Among 15 crystals of three elements, we look for one with a maximum zone-centre phonon frequency without LO shift of 364.74 cm⁻¹, to within 20.00 cm⁻¹. Each candidate is calculated in turn, with PET-OMat-S in UPET.

Earlier calculations give us the bulk modulus of every candidate, listed below.

| candidate | structure | bulk modulus (GPa) |
|---|---|---|
| Ga3In2Sb5 | R3m | 40 |
| TiTaAl6 | C2/m | 118 |
| TmNiAs | half-Heusler | 109 |
| NbAl3Mo4 | P4/mmm | 163 |
| NiCu2Ag | P-3m1 | 136 |
| Al5As2P3 | R3m | 75 |
| CoAgAs4 | P2_1/c | 94 |
| TiNb7N8 | P2/m | 278 |
| Fe7CoB4 | Cmm2 | 235 |
| GdNiSi | P4/nmm | 87 |
| NbVN2 | Imm2 | 320 |
| Al4Ni3Rh | Im-3m | 164 |
| Ta3Si3C5 | Cm | 220 |
| ZrMo2N3 | P6_322 | 289 |
| Ni2AsP | P-6m2 | 150 |

For crystals of three elements, earlier results suggest a simple rule: a higher bulk modulus mostly means a higher maximum zone-centre phonon frequency without LO shift. We follow it here.

We begin with Fe7CoB4, which gives 547.41 cm⁻¹. Above the target, so we choose Ni2AsP, whose bulk modulus of 150 GPa is lower, and obtain 300.81 cm⁻¹. Going by a straight line through the last two points, a bulk modulus of about 172 GPa should hit the target. The nearest candidate left is Al4Ni3Rh (164 GPa), giving 367.29 cm⁻¹. That is within the tolerance, so the search is over.